To find the biaxial strain in the (0001) plane at which the density of ZrCdB2O6 (R-3) comes to 4.680 g/cm³ within 0.008 g/cm³, we ran PBE calculations in GPAW. The possible settings were -1, 0, +1 and +2 %, and runs were restricted to these.

A first run was made at +1 % and gave 4.699 g/cm³.

Because stretching a crystal usually lowers its density and the last result was too high, the next setting followed directly: +2 %. Its run gave 4.659 g/cm³. Neither +1 % nor +2 % gave a result within the tolerance, although 4.680 g/cm³ lay between their results and no setting exists between them. The nearer one was +1 %, at 4.699 g/cm³. Interpolating linearly gave roughly +1.5 % for the target.